Question: at which shear strain between [001] and [010] does the mean nearest-neighbour distance of Fe2CoNiB4 (Pm) reach 1.934 Å, within 0.001 Å? Calculations with PBEsol in VASP are used to find out. Calculations are limited to 0, +1.8, +3.6 and +5.4 %.

At 0 % the result is 1.947 Å. Too high on the first run, which already used an extreme setting. The remaining choices all lie on one side. Trying +3.6 %: 1.934 Å. This meets the target of 1.934 Å. Search ends.